I now ask what share of As replaced by N brings the volume per atom of AlGa2As2P (I-4m2) to 15.550 Å³, allowing a tolerance of 0.400 Å³. To find out, I carried out a series of PBE calculations in VASP. Calculations are available only at the following settings: 0, 25, 50, 75 and 100 %.

The run at 100 %, with which I began, gives 13.907 Å³. I began at one end of the range of settings, and the result there was too low. All remaining candidates lie on the opposite side, so the second run uses 75 %. It gives 15.759 Å³. This meets the target of 15.550 Å³ within the tolerance, which concludes the search. If I interpolate between the runs, the value 15.550 Å³ itself corresponds to about 77.8 %.